Target: formation energy of Ge2N2O (Cmc2_1) equal to -1.81 eV/atom, within 0.07 eV/atom. The share of Ge replaced by Ti needed is found from HSE06 calculations in the unnamed plane-wave code. Calculations can be carried out at 0, 25, 50, 75 and 100 % and at no other settings.

The search begins at 75 %, which gives -1.60 eV/atom. Result too high. A second setting, 25 %, is tested to fix the direction. It gives -0.91 eV/atom. The linear estimate is about 90 %. Nearest setting: 100 %. Result: -1.97 eV/atom. The results for the neighbouring settings 75 % and 100 % enclose the target of -1.81 eV/atom, but neither lies within the tolerance, so no suitable setting was found. The nearer of the two is 100 %, which gave -1.97 eV/atom. Interpolating linearly, the target is reached at about 89 %.